For 14 crystals that contain aluminium, the band gap is calculated successively with revTPSS in VASP until one is found with a value of 2.586 eV, within 0.200 eV. Prior to these calculations, the structures were relaxed with PBE. Each candidate's mean atomic mass has been determined previously and is shown below.

| candidate | structure | mean atomic mass (u) |
|---|---|---|
| Al3In3Ni2 | P2/m | 67.85 |
| LiAlO2 | P4_12_12 | 16.48 |
| AlGa2N3 | Imm2 | 34.74 |
| ZnAl4CdO8 | F-43m | 29.55 |
| Al5AsP4 | I-4 | 33.37 |
| LuYAl2O6 | P-3m1 | 41.38 |
| Al2GaInO6 | Cm | 33.45 |
| ScAl2InN4 | Cm | 33.72 |
| LaYAl2O6 | R32 | 37.78 |
| AlIn2BSb4 | P-4m2 | 94.31 |
| CdAl2O4 | spinel | 32.91 |
| YAl8Au4 | I4/mmm | 84.05 |
| ScAlBN3 | P3m1 | 20.79 |
| Al2GaBN4 | P3m1 | 23.82 |

In crystals that contain aluminium, a higher mean atomic mass has usually been associated with a smaller band gap. This observation, limited to crystals that contain aluminium, guides the order in which candidates are examined.

The first candidate is AlIn2BSb4, and its band gap comes out at 0.000 eV. As the result is too low, Al3In3Ni2 is chosen next, its mean atomic mass of 67.85 u being lower. It produces 0.000 eV. Since the value falls short of the target, the search turns to a crystal with a lower mean atomic mass, namely ZnAl4CdO8 (29.55 u). The result is 3.074 eV. A straight line through the last two results places the target at a mean atomic mass of about 35.63 u. Among the remaining candidates, AlGa2N3 comes nearest, with 34.74 u, and gives 2.163 eV. According to a straight line through the two most recent results, the target corresponds to a mean atomic mass of about 32.33 u. The candidate closest to this value is CdAl2O4, with 32.91 u, and it produces 2.636 eV. This crystal thus satisfies the condition of the search, which ends here.